### Screening crystals that contain cadmium for a target band gap

The search looked for a band gap of 2.7 eV, within 0.1 eV, among 13 crystals that contain cadmium. Each candidate was calculated in turn in VASP 6.6.1 at the r2SCAN level. The following table lists the mean nearest-neighbour distance of every candidate, as obtained in earlier calculations.

| candidate | structure | mean nearest-neighbour distance (Å) |
|---|---|---|
| CdP4 | P4_12_12 | 2.279 |
| CdSnTe2 | P4/mmm | 3.106 |
| Zn3Cd6HgTe8Se2 | C2 | 2.692 |
| TiCdN2 | I-42d | 2.014 |
| CdAg2SiTe4 | I-4 | 2.642 |
| Cd4HgSe5 | P6_3mc | 2.661 |
| Cd8Te3Se4S | P3m1 | 2.657 |
| MgCd2TeSe2 | Cmc2_1 | 2.649 |
| CdCu2SnS4 | I-4 | 2.350 |
| In2CdSnP4 | I-42m | 2.537 |
| CaCdPb | P-62m | 3.100 |
| NaCdCO3F | P-6m2 | 1.727 |
| CdHg4Te3Se2 | C2/m | 2.896 |

The search was guided by a trend seen earlier for crystals that contain cadmium: where the mean nearest-neighbour distance was larger, the band gap was mostly smaller. The first candidate was CaCdPb, whose band gap came out as 0.0 eV. The result was too low, so a crystal with a smaller mean nearest-neighbour distance was taken next: TiCdN2, whose mean nearest-neighbour distance is 2.014 Å. It gave 2.2 eV. Drawing a straight line through the previous two results pointed to a mean nearest-neighbour distance of about 1.767 Å. Among those left, NaCdCO3F (1.727 Å) was closest. Its result was 2.9 eV. The search stopped at this point. Its guiding rule, applied to the results obtained so far, pointed to a mean nearest-neighbour distance between 1.727 Å and 2.014 Å. No untried candidate had a mean nearest-neighbour distance in that interval. The nearest value found was 2.9 eV, for NaCdCO3F.